This search covers 14 crystals of three elements. The goal is a longitudinal speed of sound of 9.74 km/s, within 0.20 km/s. Candidates are calculated one at a time with PBEsol+D3(BJ) in SIESTA 5.4.2.

The table below lists the mean nearest-neighbour distance of each candidate from earlier calculations.

```
candidate	mean nearest-neighbour distance (Å)
AlInP2 (P3m1)	2.405
MgCd3S4 (P-43m)	2.467
In3BP4 (P-43m)	2.226
GeSiC2 (P3m1)	1.909
Cd2HgTe3 (P3m1)	2.767
Na4BrCl3 (Pm-3m)	2.798
ZnHgSe2 (P-4m2)	2.499
Ga3As2P (P3m1)	2.395
SrMg3O4 (Pm-3m)	2.272
Na2BrCl (P4/mmm)	2.836
Na4Br3Cl (Pm-3m)	2.875
LaAgF4 (R-3m)	2.380
CdZnS2 (P-4m2)	2.373
Ca2ZnN2 (I4/mmm)	2.041
```

We know something about crystals of three elements from earlier results. When their mean nearest-neighbour distance rises, their longitudinal speed of sound mostly falls. So a candidate with a larger mean nearest-neighbour distance likely has a lower longitudinal speed of sound. The first candidate is CdZnS2. Its longitudinal speed of sound comes out as 4.98 km/s. We are below the target. Next is GeSiC2, with a smaller mean nearest-neighbour distance of 1.909 Å. Its result is 9.62 km/s. GeSiC2 gives 9.62 km/s, which is within the tolerance. The search is complete after two runs.